We want to find the pressure at which Al4Ni2W3 (C222) has a density of 9.974 g/cm³, give or take 0.020 g/cm³. To get there, we run PET-OMat-S in UPET 0.3.1. We can only run it at 0, 2.5, 5 and 7.5 GPa, so those are the settings to pick from.

Our first run is at 7.5 GPa, and it comes out at 10.354 g/cm³. The value so far is too high, and we know that pressure raises the density. That points us to 5 GPa, which gives 10.228 g/cm³.

If you draw a straight line through the last two points, it reaches the target near 0.0 GPa. So we go to 0 GPa, the closest available, and get 9.961 g/cm³. That's within the tolerance of the target, so we can stop here.